Finding the pressure that gives WMoTe4 (P-6m2) a wanted lattice parameter a

The task is to find the pressure at which the lattice parameter a of WMoTe4 (P-6m2) reaches 3.479 Å, within 0.003 Å. We answer it with rev-vdW-DF2 calculations in VASP. Here the available settings are 0, 1, 2, 3 and 4 GPa, and results exist for no others.

We begin at 0 GPa and obtain 3.535 Å. We know that pressure usually shortens the lattice parameters. With the value so far too high, this tells us to continue with 1 GPa, and that run yields 3.518 Å. On a straight line through the last two points, the target lies at about 3.3 GPa. The closest setting we can use is 3 GPa, and there the result is 3.488 Å. The linear estimate from the last two runs is about 3.6 GPa, so the next run is at the nearest available setting, 4 GPa. It gives 3.474 Å. No available setting meets the tolerance. The settings 3 GPa and 4 GPa are neighbours and their results bracket 3.479 Å, but both miss it by too much. The best we can offer is 4 GPa, which gives 3.474 Å, while linear interpolation between the two places the target at roughly 3.6 GPa.

Taken together, the runs described so far are these, listed in the order in which they were performed:

```
pressure (GPa)  a (Å)
0               3.535
1               3.518
3               3.488
4               3.474
```